For PbO2 (rutile), the pressure was sought at which the maximum zone-centre phonon frequency without LO shift equals 627 cm⁻¹, within 2 cm⁻¹. The answer was obtained from PBEsol calculations in VASP. Calculations are restricted to the settings 0, 1.5, 3 and 6 GPa, and no others can be run.

A value of 614 cm⁻¹ was obtained from the first run, at 0 GPa. Since the first run already used an extreme setting and its value came out too low, the search could only continue in one direction. The next run was made at 1.5 GPa, which gave 627 cm⁻¹. The search was finished after two runs: at 1.5 GPa, 627 cm⁻¹ was obtained, which meets the target of 627 cm⁻¹.